### Pressure needed for the target mean nearest-neighbour distance of Sr2ZnWO6 (Fm-3m)

Using PBE in Quantum ESPRESSO, we search for the pressure at which the mean nearest-neighbour distance of Sr2ZnWO6 (Fm-3m) equals 2.114 Å within 0.001 Å. The available settings are limited to 0, 2, 4 and 8 GPa.

The first result, at 0 GPa, is 2.128 Å. So far the result is too high, and pressure usually brings the atoms closer together. The search therefore moves to 4 GPa, giving 2.114 Å. The result meets the target of 2.114 Å within tolerance, and the search is complete.